### Minimum direct gap across crystals of three elements

Target: a minimum direct gap of 1.62 eV, within 0.07 eV. The candidates are 8 crystals of three elements. We run LAK calculations in VASP, one crystal after another. The crystal structures were relaxed beforehand with PBEsol. The table below gives the known mean atomic mass of each candidate.

| candidate | structure | mean atomic mass (u) |
|---|---|---|
| Pb2TeS5 | C2/c | 87.79 |
| HfSiC2 | P6_3mc | 57.65 |
| InAlN2 | R3m | 42.45 |
| Ge3Sn3N8 | R-3m | 49.01 |
| Cu2AgN | P4/mmm | 62.24 |
| Zn4PbSe5 | R3m | 86.36 |
| Zn7Se2S5 | I-4m2 | 55.42 |
| SnSiO4 | I4_1md | 35.13 |

We pick candidates using earlier results for crystals of three elements. In that group, a higher mean atomic mass mostly means a smaller minimum direct gap.

1. First up is Ge3Sn3N8, with a minimum direct gap of 1.23 eV.
2. The result is below the target. The next candidate should have a lower mean atomic mass. We take InAlN2, whose mean atomic mass is 42.45 u, and get 1.58 eV.

This crystal matches the target within the tolerance. The search is done.